### Finding the pressure that sets the lattice parameter a of CaHf2W2S6 (P4/mmm)

We ask at which pressure the lattice parameter a of CaHf2W2S6 (P4/mmm) reaches 4.774 Å, within 0.007 Å. CHGNet 0.3.0 calculations in the chgnet package answer this. Calculations are available only at 0, 5, 10 and 15 GPa.

At 0 GPa, the result is 4.865 Å.

Because pressure usually shortens the lattice parameters, a result that is too high points to 5 GPa. That setting gives 4.823 Å.

A linear estimate from the last two runs gives about 10.8 GPa. We run at 10 GPa, the closest setting, and obtain 4.773 Å.

The tolerance is met, and the search ends here.